This search looked for a Fermi velocity of 3.02 ×10⁵ m/s, within 0.20 ×10⁵ m/s, among 12 crystals of space group P3m1. The Fermi velocity was computed candidate by candidate with PBE in VASP. The candidates and their known mean atomic masses are listed below.

| candidate | mean atomic mass (u) |
|---|---|
| TiMnAsP | 52.2 |
| MoSnPbC | 108.5 |
| AlCuIr | 94.2 |
| InNiAgPd | 97.0 |
| InAgSO | 67.7 |
| TaNbN | 96.0 |
| VWC | 82.3 |
| TiSiSnC | 51.7 |
| VMoN2 | 43.7 |
| In2NiSn | 101.8 |
| PtTeSe | 133.9 |
| WGeC2 | 70.1 |

Earlier data on crystals of space group P3m1 linked a higher mean atomic mass with a higher Fermi velocity in most cases. This relation, limited to crystals of space group P3m1, directed the search.

The first candidate was VWC, with a calculated Fermi velocity of 4.89 ×10⁵ m/s. Since the value exceeded the target, TiSiSnC was chosen for its lower mean atomic mass of 51.7 u. Its result was 1.88 ×10⁵ m/s. From the last two points, a straight line gave about 63.3 u for the mean atomic mass at the target. InAgSO, with 67.7 u, was nearest among those left and gave 2.84 ×10⁵ m/s. It matched 3.02 ×10⁵ m/s within the tolerance, which identified it as the crystal looked for. The search took three runs.